Target: a lattice parameter c of 6.395 Å for ZnS (wurtzite), within 0.010 Å. The setting to vary is the share of Zn replaced by Mg. All runs use PBEsol in GPAW. Settings are fixed in advance. They are 0, 16.7, 50, 83.3 and 100 %, and runs are possible at these only.

The search starts at 100 %. The result is 6.418 Å. No setting lies past the one used first. That first value was too high. The search can therefore move in one direction only. It moves to 50 %, which gives 6.324 Å. The last two runs define a straight line. It meets the target near 88 %. The run is made at 83.3 %, the nearest setting, and gives 6.393 Å. The target is met. The search ends here, after three runs.